# Matching a target effective electron mass within crystals that contain silver

Problem: from 13 crystals that contain silver, find a crystal with an effective electron mass of 0.287 mₑ (tolerance 0.008 mₑ). The effective electron mass is computed with HISS in the unnamed plane-wave code for one candidate at a time. The band gap of each candidate is known from earlier calculations and is listed below.

| candidate | structure | band gap (eV) |
|---|---|---|
| MgAg2SnTe3S | Cc | 1.23 |
| Ga2CuAgTe2S2 | C2 | 1.88 |
| Ag3P | ReO3 type | 2.10 |
| CdCuAgGeTe4 | I-4 | 0.99 |
| KMnAgCl6 | P312 | 1.87 |
| Mg2AlAgSe4 | I-42m | 3.35 |
| MgCuAgSiSe4 | I-4 | 2.40 |
| Zn2AlAgTe4 | I-42m | 2.42 |
| Ag2HgSnTe3S | Cc | 0.68 |
| FeAg2GeSe4 | Pmn2_1 | 1.63 |
| GaInAg2TeSe3 | P1 | 1.60 |
| Ga2CuAgTe2SeS | P1 | 1.79 |
| MgAg2SiSe4 | I-42m | 2.28 |

The choice is guided by a trend seen in earlier results for crystals that contain silver: where the band gap is larger, the effective electron mass is mostly larger. We start with Ga2CuAgTe2S2, which gives 0.176 mₑ. The last value is too low. Choosing a larger band gap leads to Ag3P, with a band gap of 2.10 eV, which gives 0.289 mₑ. The search ends here after two runs: this crystal meets the target.